## Finding a target change in volume per atom among indium-doped crystals that contain phosphorus

Among 10 indium-doped crystals that contain phosphorus, one with a change in volume per atom of 2.641 % (tolerance 0.100 %) is wanted. Candidates are calculated singly with PET-OMat-S in UPET.

The table lists the distance to the site's neighbours of each candidate, taken from earlier calculations.

| candidate | crystal structure | defect | mean distance to neighbours (Å) |
|---|---|---|---|
| ZnSiP2 | I-42d | In-doped, cell of 32 atoms | 2.50 |
| Cd2Sn2AsP3 | C2 | In-doped, cell of 32 atoms | 2.63 |
| BeCdSn2P4 | I-4 | In-doped, cell of 32 atoms | 2.55 |
| Al6As5P | P3m1 | In-doped, cell of 36 atoms | 2.63 |
| Cd2Sn2Sb3P | C2 | In-doped, cell of 32 atoms | 2.79 |
| SrZn2P2 | P-3m1 | In-doped, cell of 30 atoms | 2.59 |
| BP | zinc blende | In-doped, cell of 54 atoms | 2.33 |
| Ga5As4P | Cm | In-doped, cell of 30 atoms | 2.63 |
| GaAlP2 | R3m | In-doped, cell of 28 atoms | 2.58 |
| CdP2 | Pna2_1 | In-doped, cell of 24 atoms | 2.63 |

Previous results for indium-doped crystals that contain phosphorus show distance to the site's neighbours and change in volume per atom moving in opposite directions in most cases, with a larger distance to the site's neighbours usually paired with a smaller change in volume per atom. This guides the selection.

1. First, In-doped GaAlP2 is calculated, giving a change in volume per atom of 1.669 %.
2. Since the value is too low, we choose In-doped ZnSiP2, whose distance to the site's neighbours is smaller at 2.50 Å. The result is 2.631 %.

It is the crystal that was looked for, found after two runs.